Among 9 crystals of space group I4/mmm that contain selenium, the aim is to find one whose Debye temperature is 216.5 K, within 2.0 K. Each candidate is calculated in turn with PET-OMAD-S using UPET.

The mean atomic mass of each candidate is already known and is listed below:

| candidate | mean atomic mass (u) |
|---|---|
| Bi2SeO2 | 105.8 |
| AgTeSe2 | 98.4 |
| SrCu2Se2 | 74.5 |
| Sn4PbSe5 | 107.7 |
| Pb5SeS4 | 124.3 |
| Hg5Te4Se | 159.2 |
| ZnPb3Se2S2 | 113.6 |
| Mg4Te2SeS | 57.9 |
| BaCu2Se2 | 84.5 |

Among crystals of space group I4/mmm that contain selenium, a higher mean atomic mass has mostly gone with a lower Debye temperature in earlier results, and the search uses this as a guide.

The calculation for AgTeSe2, the first candidate, gives 196.6 K. That is too low, so a crystal with a lower mean atomic mass comes next: SrCu2Se2, whose mean atomic mass is 74.5 u. It gives 242.0 K. A linear estimate places the target at a mean atomic mass of about 87.9 u. The nearest candidate still available is BaCu2Se2, with 84.5 u, and its result is 227.3 K. The search ended without a match. Judging by the results so far and the rule that guided the search, the wanted crystal should have a mean atomic mass between 84.5 u and 98.4 u, but none of the untried candidates falls in that range. The closest result was that of BaCu2Se2, at 227.3 K.